# Candidates for a given density among crystals that contain lithium

It is to be found which of 10 crystals that contain lithium reaches a density of 1.002 g/cm³ to within 0.100 g/cm³. For this, PBEsol calculations in VASP are run on one candidate at a time.

The table below lists the known mean atomic mass of each candidate.

| candidate | structure | mean atomic mass (u) |
|---|---|---|
| Li2ZrF6 | P-31m | 24 |
| Li2Co3Ni3C2 | P-4m2 | 39 |
| Ba2Li3LaO7 | Pmmm | 42 |
| LiAlH4 | P-43m | 6 |
| Li9Sb2As | Immm | 32 |
| K2LiBiCl6 | P4/mmm | 51 |
| LiAgPtSn | F-43m | 107 |
| Li4Nb4SO7 | Cm | 34 |
| LiGaO2 | P4_12_12 | 27 |
| Li3PO4 | I4/mmm | 14 |

Among crystals that contain lithium, a higher mean atomic mass has mostly been found together with a higher density in earlier results. The choice of the next candidate is guided by this.

A first calculation was made for LiAgPtSn, giving 10.895 g/cm³. The last result lies above the target, which points to a crystal with a lower mean atomic mass. LiAlH4, at 6 u, produces 0.980 g/cm³. The result matches the target, 1.002 g/cm³, and this crystal is accepted. The search is completed after two runs.